At which biaxial strain in the (001) plane does the Fermi velocity of Si (Pm-3m) reach 13.038 ×10⁵ m/s, within 0.010 ×10⁵ m/s? LDA calculations in Elk 10.4.9 answer this. All structures come from an earlier relaxation with PBEsol. Calculations are available only at the following settings: 0, +0.75, +1.5 and +2.25 %.

A first run is made at 0 %. It gives 13.224 ×10⁵ m/s. A value that is too high at an extreme setting leaves one direction open. The search moves to +0.75 %, which gives 13.135 ×10⁵ m/s. A straight line through the two latest runs gives about +1.57 %. Rounded to the nearest setting, +1.5 %, the run yields 13.040 ×10⁵ m/s. This is within the tolerance, which ends the search after three runs.

The complete sequence of runs is summarised below.

\begin{tabular}{lr}
\hline
strain (\%) & mean Fermi velocity (×10⁵ m/s) \\
\hline
0 & 13.224 \\
0.75 & 13.135 \\
1.5 & 13.040 \\
\hline
\end{tabular}